Finding a crystal with a set band gap among crystals of space group Pmm2

Target: a band gap of 3.471 eV, within 0.100 eV. Candidates: 11 crystals of space group Pmm2. Each is calculated in turn with G0W0@PBE in VASP. Each crystal structure was first relaxed with PBEsol. The present values were calculated afterwards. The candidates and their known mean atomic masses are as follows.

```
candidate  mean atomic mass (u)
SrTi2PbO6                    49
BaTi2PbO6                    54
ScZr2AuO6                    52
Al5GaAs6                     55
KLiTa2O6                     50
YAgSO                        61
Si5Ge3                       45
Ga4As3P                      67
AlGaSbAs                     73
ZrHfSO3                      58
CaTi2PbO6                    44
```

For crystals of space group Pmm2, earlier results link the mean atomic mass to the band gap. A higher mean atomic mass mostly means a smaller band gap. Candidates are chosen accordingly.

Al5GaAs6 is calculated first. It gives 1.926 eV.

Since the value is too low, CaTi2PbO6 follows. Its mean atomic mass of 44 u is lower. The calculation gives 4.115 eV.

The value lies above the target. So the next candidate should have a higher mean atomic mass. SrTi2PbO6 is chosen, at 49 u. Its result is 3.594 eV.

A straight line through the last two results puts the target at a mean atomic mass of about 50 u. Among those left, KLiTa2O6 comes nearest, at 50 u. It gives 3.517 eV.

The condition is fulfilled by this crystal. No further candidates are examined.